# Searching crystals of space group C2/m that contain molybdenum for a chosen bulk modulus

To find which of 9 crystals of space group C2/m that contain molybdenum reached a bulk modulus of 231 GPa, within 5 GPa, candidates were calculated singly with PET-OMat-S in UPET.

For each candidate, the formation energy was known from previous calculations. These values are collected in the following table.

```
candidate   formation energy (eV/atom)
Ni4WMo                         −0.0878
Ti5MoC6                        −0.7750
ZrTi2Mo2N5                     −1.1707
TaW2Mo                         −0.0865
TiNbMo2                        −0.0578
WMo5N6                         −0.4533
Zr4Fe3Mo5                      −0.1226
Ni2Mo3                          0.0002
Ta3CrMo2N6                     −0.7407
```

The choice of candidates drew on a pattern seen earlier in crystals of space group C2/m that contain molybdenum: where the formation energy was higher, the bulk modulus was mostly lower. First came TaW2Mo, and its bulk modulus turned out to be 258 GPa. That was too high, so the next candidate had a higher formation energy: Ni2Mo3, with 0.0002 eV/atom. It gave 231 GPa. That was close enough to 231 GPa, so this crystal was the one the search had been looking for. It took two runs.